Which biaxial strain in the (0001) plane gives AlGa5As6 (R3) the band gap I want

At which biaxial strain in the (0001) plane does the band gap of AlGa5As6 (R3) reach 0.9 eV, within 0.1 eV? I answered this with r2SCAN calculations in the unnamed plane-wave code. I have 0, +1.2, +2.4 and +3.6 % to choose from when setting up runs, and nothing in between.

I started at +2.4 %, which gives 0.7 eV.

That is too low, and one run does not show which way to go, so I tried 0 %. It gives 1.1 eV.

A straight line through the last two runs reaches the target at about +1.2 %. The nearest setting available is +1.2 %, which gives 0.9 eV.

That is close enough to 0.9 eV, so I ended the search here.